For CeO2 (fluorite), the pressure is sought at which the band gap comes to 1.681 eV (within 0.020 eV). The runs use rev-vdW-DF2 in CP2K. The accessible settings are limited to 0, 2, 4 and 6 GPa.

A first run at 0 GPa yields 1.623 eV. Since the first run sat at one end of the range and came out too low, only the settings on the opposite side are left. 4 GPa is next and gives 1.814 eV.

The last two runs give a linear estimate of about 1.2 GPa. At 2 GPa, the nearest available setting, the result is 1.718 eV. Neither 0 GPa nor 2 GPa, which are neighbours, gives a result within the tolerance of the target, although 1.681 eV lies between their results. The best is 2 GPa at 1.718 eV. Interpolating linearly gives about 1.2 GPa for the target.